For AlInO3 (P6_3/mmc), find the biaxial strain in the (0001) plane that gives a band gap of 4.04 eV, within 0.01 eV. Method HSE06@PBE, program GPAW. Before these runs, each structure was relaxed with PBEsol. Choice of setting is restricted to -0.5, 0, +0.5 and +1 %.

First run at 0 %: 3.99 eV.
The result is too low. To find the direction, a run at -0.5 % follows: 4.04 eV.
This lies within tolerance. No further runs are needed.